## Choosing pressure to set the lattice parameter a of Y2MgGeS6 (P-6m2)

I search for the pressure that brings the lattice parameter a of Y2MgGeS6 (P-6m2) to 4.24 Å ± 0.01 Å, calculating with PBE in Quantum ESPRESSO 7.5. I can run calculations only at the following settings: 0, 2, 4 and 8 GPa.

At 4 GPa, the result is 4.18 Å. Result so far: too low. It is known that pressure usually shortens the lattice parameters, which points to 0 GPa. That run gives 4.23 Å. That is within the tolerance, so the search ends here.